In this exercise, the biaxial strain in the (001) plane is varied until the Fermi velocity of TaNbW2 (P2/m) equals 5.73 ×10⁵ m/s within 0.02 ×10⁵ m/s. The values are calculated with MS2 using VASP. The geometries were not optimized anew: they had been relaxed beforehand with r2SCAN. Only the settings -2.4, -1.6, -0.8 and 0 % may be used for runs. Intermediate values are not accessible.

The calculation at 0 %, our starting point, gives 5.63 ×10⁵ m/s. The first run was placed at one end of the range of settings, and its result came out too low. Only settings on one side are left to try, so the search moves to -0.8 %, which gives 5.73 ×10⁵ m/s. The result therefore meets the target within the tolerance. In total, two runs were needed.